Searching crystals that contain magnesium for a target formation energy

We look for a crystal among 11 crystals that contain magnesium with a formation energy of -1.443 eV/atom. A result within 0.090 eV/atom counts. Each candidate is calculated on its own with PBEsol in Quantum ESPRESSO.

Earlier calculations give the mean nearest-neighbour distance for each candidate. They are listed in the table below.

```
candidate          mean nearest-neighbour distance (Å)
Mg4CuO5 (I4/mmm)                                2.0932
Mg4InSb (R-3m)                                  2.8499
MgZrO3 (R-3)                                    2.0367
CsKMgSe2 (P-4m2)                                2.9708
Mg5Hg (P2/m)                                    2.9979
MgHg3Se2S2 (R3m)                                2.5634
Mg4HgS5 (R3m)                                   2.4555
MgZnO2 (R-3m)                                   2.1112
Mg2SeS (R3m)                                    2.4776
Mg2AuAs (Heusler)                               2.8759
MgTi (WC type)                                  2.8729
```

Earlier results for crystals that contain magnesium show a trend. Those with a larger mean nearest-neighbour distance mostly have a higher formation energy. I used this to choose the next candidate.

The first candidate is Mg5Hg. Its formation energy comes out as -0.104 eV/atom.

Since the result is too high, we look for a smaller mean nearest-neighbour distance. Mg4HgS5 has 2.4555 Å. Its result is -1.169 eV/atom.

That value is too high. We move to a smaller mean nearest-neighbour distance and take MgZnO2, whose mean nearest-neighbour distance is 2.1112 Å. The result is -2.077 eV/atom.

At this point no candidate is left to try in the expected range. The search rule and the earlier results put the mean nearest-neighbour distance of the wanted crystal between 2.1112 Å and 2.4555 Å. The closest we found was Mg4HgS5, at -1.169 eV/atom. The search ends without a crystal that fits.